**Locating a target ionisation energy among films that contain gallium**

A crystal with an ionisation energy of 6.425 eV, within 0.060 eV, was searched for among 12 films that contain gallium. To this end, the ionisation energy was computed with GPAW, using HSE06@PBE, for one candidate at a time. The crystal structures had been relaxed beforehand with PBEsol. For each candidate, the band gap obtained in earlier calculations is summarized in the table below.

| candidate | crystal structure | film | band gap (eV) |
|---|---|---|---|
| Al2GaAs2P(100) | Imm2 | 9.9 Å | 1.420 |
| Ga3Sb2P(10-10) | – | 11 Å, P at the surface | 0.916 |
| Ga2SeS2(010) | Cc | 13.1 Å | 2.441 |
| LiGaSeS(100) | Pmn2_1 | 5.8 Å | 2.886 |
| GaAlAs2(110) | Pmn2_1 | 7.2 Å | 1.062 |
| ZnGa2S4(101) | – | 9 Å, S at the surface | 3.215 |
| GaN(110) | zinc blende | 4.8 Å | 2.426 |
| Ga3InAs2P2(010) | Cm | 10.0 Å | 1.491 |
| AlGa4InAs6(010) | Cm | 12.2 Å | 1.440 |
| Ga2InAs2P(100) | I-4m2 | 8.1 Å | 1.526 |
| AlGa2As2P(100) | I-4m2 | 5.9 Å | 0.853 |
| Al4GaAs5(100) | Imm2 | 8.0 Å | 1.772 |

The choice of the next candidate was based on earlier results for films that contain gallium, according to which a larger band gap is mostly accompanied by a higher ionisation energy.

The calculation for Al2GaAs2P(100), chosen as the first candidate, yielded 5.686 eV.

A crystal with a larger band gap was required, since the result was too low. For GaN(110), with 2.426 eV, the calculation yielded 6.452 eV.

After two runs, GaN(110) was identified as meeting the target of 6.425 eV, with 6.452 eV.